**Screening crystals that contain palladium for a wanted transverse speed of sound**

Target: a transverse speed of sound of 2.78 km/s, within 0.05 km/s, for one of 15 crystals that contain palladium. Calculations are done one at a time with MEAM in LAMMPS. The table below gives the mean nearest-neighbour distance of the candidates as found in earlier calculations.

```
candidate,mean nearest-neighbour distance (Å)
FePd (P3m1),2.60
FePd3 (Pmmn),2.69
Co5Pd (P4/mmm),2.51
Co5Pd3 (Pm),2.53
Ni3Pd (Pmmm),2.51
V4Pd5 (I4/mmm),2.70
NiPd (C2/m),2.59
Co5Pd3 (C2/m),2.58
Co3Pd (C2/m),2.52
FePd3 (I4/mmm),2.71
Ni7Pd (P2/m),2.50
Cu4Pd (I4/m),2.56
NiPd5 (P-3m1),2.68
NiPd3 (Cu3Au type),2.70
Ni3Pd (P6_3/mmc),2.54
```

Earlier results for crystals that contain palladium show that those with a larger mean nearest-neighbour distance mostly have a lower transverse speed of sound. This guides the choice.

The first calculation, for FePd3 (I4/mmm), gives 2.03 km/s. The result is below target. Next comes FePd, whose mean nearest-neighbour distance is smaller at 2.60 Å, and it gives 2.17 km/s. To bring the value up, Co5Pd is chosen (mean nearest-neighbour distance 2.51 Å, smaller). Result: 3.28 km/s. A straight line through the last two results puts the target at a mean nearest-neighbour distance of about 2.55 Å. Nearest among those left is Ni3Pd (P6_3/mmc) (2.54 Å), which gives 2.83 km/s. Close enough to 2.78 km/s, so this crystal is the answer. Stopped after four runs.